**MgCl2 (R-3m): band gap against biaxial strain in the (0001) plane**

Task: find the biaxial strain in the (0001) plane at which MgCl2 (R-3m) has a band gap of 5.133 eV, within 0.020 eV. The runs use PBE+D3(BJ) in Quantum ESPRESSO 7.5. We can run the calculation at 0, +1, +2 and +3 % only.

The calculation at 0 % comes first. It gives 5.564 eV. The first run sat at an end of the range. Its value was too high. So only the settings on one side are left. We try +1 % next and get 5.421 eV. The last two runs give a straight line. It reaches the target at about +3.0 %. We run at +3 %, the nearest setting, and get 5.143 eV. This is within the tolerance of the target value. We stop here after three runs.